The question is which of 12 ruthenium-doped crystals has a maximum gap near the Fermi level of 1.347 eV, within 0.040 eV. The maximum gap near the Fermi level is calculated for one candidate at a time with r2SCAN in the unnamed plane-wave code. For each candidate, the table below lists the distance to the site's neighbours from earlier calculations.

```
candidate	crystal structure	defect	mean distance to neighbours (Å)
MgTa2O6	P4_2/mnm	Ru-doped, cell of 36 atoms	1.96
KNbO3	Amm2	Ru-doped, cell of 40 atoms	1.98
SnO2	P4_2/mnm	Ru-doped, cell of 24 atoms	2.01
CdTe	zinc blende	Ru-doped, cell of 32 atoms	2.63
InP	zinc blende	Ru-doped, cell of 32 atoms	2.28
InN	wurtzite	Ru-doped, cell of 48 atoms	1.97
ZnS	P6_3mc	Ru-doped, cell of 32 atoms	2.35
Cu2ZnSnS4	I-42m	Ru-doped, cell of 40 atoms	2.26
GeTe	R3m	Ru-doped, cell of 32 atoms	2.77
SnS2	Fd-3m	Ru-doped, cell of 24 atoms	2.40
GaCuSe2	I-42d	Ru-doped, cell of 40 atoms	2.49
LaNbO4	I4_1/a	Ru-doped, cell of 48 atoms	1.83
```

Earlier results for ruthenium-doped crystals show that those with a larger distance to the site's neighbours mostly have a smaller maximum gap near the Fermi level. This guides the choice of the next candidate.

Starting with Ru-doped CdTe, the maximum gap near the Fermi level is 0.486 eV. That is too low, so the next candidate should have a smaller distance to the site's neighbours: Ru-doped SnO2, with 2.01 Å. It gives 0.928 eV. The value falls short, so I move to Ru-doped LaNbO4, where the distance to the site's neighbours is smaller (1.83 Å). It gives 1.515 eV. A straight line through the last two results puts the target at a distance to the site's neighbours of about 1.88 Å. Of those left, Ru-doped MgTa2O6 comes nearest (1.96 Å). It gives 1.360 eV. That matches the target of 1.347 eV, and the search stops after four runs.